This section determines, by LDA calculations in CP2K, the biaxial strain in the (001) plane that brings the density of LaSF (P4/nmm) to 5.821 g/cm³ with a tolerance of 0.004 g/cm³. It should be borne in mind that the workflow permits runs at -0.5, 0, +0.5 and +1 % alone.

The search begins at 0 %, where the value is 5.793 g/cm³. It is known that stretching a crystal usually lowers its density. With the present value too low, the search therefore moves to -0.5 %, which returns 5.820 g/cm³. With 5.820 g/cm³ at -0.5 %, the target of 5.821 g/cm³ is met. The search is complete after two runs.